We looked for a crystal among 13 films with (11-20) faces whose ionisation energy is 6.58 eV, with a tolerance of 0.07 eV. Each candidate was calculated in turn with PBE+D3(BJ) in SIESTA.

The table below lists the band gap of each candidate, taken from earlier calculations.

```
candidate,crystal structure,film,band gap (eV)
AlInBiSb(11-20),R3m,4.6 Å,1.038
In2AsP(11-20),R3m,6.4 Å,0.608
ZnCdTe2(11-20),R3m,6.8 Å,1.765
HgCdTe2(11-20),R3m,9.2 Å,1.204
Cd2SeS(11-20),P3m1,4.3 Å,2.450
AlGaSbAs(11-20),P3m1,8.4 Å,1.209
CdZnS2(11-20),–,"8 Å, S at the surface",2.412
Ba2SO(11-20),R-3m,8.3 Å,2.567
ZnCdO2(11-20),R3m,5.0 Å,1.201
MgCdSeS(11-20),P3m1,12.5 Å,2.271
CdHgS2(11-20),P3m1,4.2 Å,2.188
RbLaCl4(11-20),R-3m,10.2 Å,3.847
Ag2BrCl(11-20),R-3m,5.9 Å,0.899
```

Among films with (11-20) faces, earlier results show that a higher ionisation energy is mostly found where the band gap is larger. This guided our choice. We started with HgCdTe2(11-20), which gives 5.04 eV. That falls short of the target. Moving to a larger band gap, we tried Ba2SO(11-20) at 2.567 eV, which gives 3.08 eV. For Ba2SO(11-20), the result moved away from the target, against the rule of thumb, so the band gap is not all that counts. We carried on with the search. Since the value falls short of the target, the next candidate should have a larger band gap. I chose RbLaCl4(11-20) (3.847 eV) and obtained 6.58 eV. So this is the crystal we were looking for.